This entry tracks a search over biaxial strain in the (001) plane for GaAl3N4 (Pm-3m). The target is a density of 5.00 g/cm³ within 0.01 g/cm³, and each run uses MACE-MPA-0+D3(BJ) in MACE. We can run at 0, +0.75, +1.5 and +2.25 %, with nothing in between.

The search starts at +1.5 %, which gives 4.96 g/cm³. Result too low at this point. It is known that stretching a crystal usually lowers its density. Following that, +0.75 % was tried and gave 5.00 g/cm³. This meets the tolerance. Search finished.